**Matching a target density within a set of crystals that contain tellurium**

Sought: which of 10 crystals that contain tellurium has a density of 7.730 g/cm³, within 0.100 g/cm³. The density is calculated with rVV10 in the unnamed code, one candidate at a time. For guidance, the already known mean atomic mass of every candidate is tabulated below.

```
candidate,mean atomic mass (u)
Hg3SnTe2Se2 (Pm),141.7
Bi2Te2S (R-3m),141.0
Sn2Pb2Te3Se3 (Cm),127.2
Ge4Sn4Te9S3 (P1),100.5
Bi3SbTe6 (Pm),151.4
TaCrTe2Se2 (P-6m2),107.7
BiSb5Te6Se3 (Cm),121.4
InTe (R3m),121.2
SiSbTe3 (R-3),106.5
PdTe2 (Pbca),120.5
```

Previous results for crystals that contain tellurium indicate that a higher mean atomic mass mostly comes with a higher density. Candidates were chosen with this in mind.

The first candidate is TaCrTe2Se2, with a density of 7.248 g/cm³. The result is too low, so a crystal with a higher mean atomic mass is taken next: PdTe2, with 120.5 u. It gives 7.746 g/cm³. The target of 7.730 g/cm³ is met by this crystal. The search is complete after two runs.